Using PW91 in SIESTA 5.4.2, we compute the formation energy of 14 crystals that contain calcium one by one until a candidate reaches -3.7887 eV/atom within 0.1000 eV/atom. Earlier calculations provide the mean nearest-neighbour distance of each candidate, listed in the following table.

```
candidate           mean nearest-neighbour distance (Å)
SrCaTi2O6 (P4/mmm)                                2.116
CaPd5 (P6/mmm)                                    2.750
KCaI3 (P4/mbm)                                    3.250
CaCl2 (Pnnm)                                      2.755
CaBi3 (Cu3Au type)                                3.544
SrCaScVO6 (I-4)                                   2.039
CaPt5 (P6/mmm)                                    2.767
CaLiAlF6 (P312)                                   1.910
SrCaTi2O6 (Fm-3m)                                 2.115
CaGa2Se4 (I-4)                                    2.526
SrCaPb2O6 (P4/mmm)                                2.329
CaMg2Sb2 (P-3m1)                                  2.960
CaMg2Bi2 (P-3m1)                                  3.037
SrCaZr2O6 (P4/mmm)                                2.248
```

In earlier results for crystals that contain calcium, crystals with a larger mean nearest-neighbour distance mostly show a higher formation energy. The search relies on this trend. SrCaTi2O6 (P4/mmm) comes first, with a calculated formation energy of -3.3146 eV/atom. A smaller mean nearest-neighbour distance should lower the result, so we calculate CaLiAlF6, with 1.910 Å, and find -3.7305 eV/atom. The crystal thus meets the target of -3.7887 eV/atom, and no further candidate is needed.